The strain normal to the plane of Zn5CdSeS5 (P3m1) as a function of biaxial strain in the (11-20) plane

For Zn5CdSeS5 (P3m1), the strain normal to the plane depends on the biaxial strain in the (11-20) plane. We look for the setting that gives -0.84 %, within 0.20 %, using MACE-MPA-0 in MACE. The choice is restricted. Runs are possible at -2, -1, +1 and +2 %, and not at values in between.

The search begins at +2 %, and this run gives -1.52 %. Here the result is too low. Since a crystal that is stretched in a plane usually gets thinner across it, we can tell where to look rather than guess. The next run uses -1 %, and it yields 0.89 %. Following the straight line through the last two runs leads to about +1.2 %. So the next run is at +1 %, which yields -0.80 %. That is close enough to -0.84 %, and we can stop here.